We set out to find which of 11 crystals that contain silicon has a minimum direct gap of 0.493 eV, within 0.100 eV, calculating the minimum direct gap with LDA in SIESTA for one candidate at a time. The volume per atom of each candidate is known from earlier calculations and is listed in the table below.

\begin{tabular}{lr}
\hline
candidate & volume per atom (Å³) \\
\hline
Zr2SiGeO8 (I-4) & 9.901 \\
Si3Ge (R3m) & 20.575 \\
MgSiAsP (I2\_12\_12\_1) & 21.674 \\
Si9Sn (I-4m2) & 21.149 \\
AlSiSe (R-3m) & 23.020 \\
SiO2 (Fd-3m) & 17.022 \\
SiGe5 (Imm2) & 22.157 \\
Li2Be2SiS (P4mm) & 13.029 \\
Hf2SiSnO8 (I-4m2) & 11.608 \\
Mg4SiSnO8 (P3m1) & 11.041 \\
Mg4SiGeO8 (P3m1) & 10.487 \\
\hline
\end{tabular}

Within crystals that contain silicon, earlier results show the volume per atom and the minimum direct gap moving in opposite directions for the most part, with a larger volume per atom mostly meaning a smaller minimum direct gap, and this informed the order of the search.

The search opened with Li2Be2SiS, which gave 0.945 eV.

This is too high, so we turned next to a crystal with a larger volume per atom, namely SiO2, whose volume per atom is 17.022 Å³. It gave 6.699 eV.

Contrary to the trend we had relied on, SiO2 moved the result away from the target, which tells us that more than the volume per atom is at work. We went on with the search. With the value above the target, we moved to SiGe5, whose volume per atom of 22.157 Å³ is larger, and found 0.448 eV.

That matches the target of 0.493 eV, and the search was complete.